For GaAlAs2 (R3m), the strain along [0001] under uniaxial stress is varied until the volume per atom is 23.90 Å³ within 0.04 Å³. All runs use PBE in VASP 6.6.1. The available settings are limited to 0, +1.2, +2.4 and +3.6 %.

Starting at 0 % gives 23.65 Å³. The current value is too low. It is known that stretching a crystal usually gives it more volume. The next setting is therefore +2.4 %, giving 24.02 Å³. A linear estimate through the last two results gives about +1.6 %. Nearest available is +1.2 %: 23.83 Å³. Between the neighbouring settings +1.2 % and +2.4 % the result passes 23.90 Å³ without either coming within the tolerance. The nearest result is 23.83 Å³, for +1.2 %. A straight line between the two gives the target at about +1.6 %.